The share of Se replaced by S at which Zn2AlAgSe4 (I-42m) reaches the wanted mean nearest-neighbour distance

Our aim was to tune the share of Se replaced by S until the mean nearest-neighbour distance of Zn2AlAgSe4 (I-42m) came within 0.0060 Å of 2.3567 Å. All runs were done in UPET 0.3.1 with PET-MAD-S 1.6. Only the settings 0, 25, 50, 75 and 100 % were possible for the runs.

The run at 100 % comes out at 2.3150 Å.

The value from the first run, at the extreme setting, was too low. With only one direction left to go, we moved on to 50 %. This run gave 2.3564 Å. We stopped here, since this result is within the tolerance. In total the search took two runs.